Calculations with PET-OMat-S in UPET 0.3.1 are used to determine the strain along [0001] under uniaxial stress at which the transverse strain of NbAl10W (R-3) equals 0.9 %, within a tolerance of 0.1 %. Runs are available at -2, -1, +1 and +2 % and at no other settings.

A first calculation is made at +1 %. The result is -0.3 %. Because the current value is too low and a crystal that is stretched in one direction usually shrinks across it, the setting is moved accordingly. The run at -2 % gives 0.9 %. This result lies within the tolerance of the target, and the search ends here.